The question is at which thickness of a film with (0001) faces the surface energy of CrSi2 (P6_222) reaches 1.678 J/m², within 0.007 J/m². Calculations with PET-OMat-S in UPET 0.3.1 answer it. The set of accessible settings is limited to 4.2, 6.4, 8.5 and 10.6 Å.

The search starts at 6.4 Å. The result is 1.741 J/m².
This value is too high. One run does not show which way to go. A second run is therefore made at 8.5 Å. It gives 1.679 J/m².
The condition is fulfilled. No further runs are needed.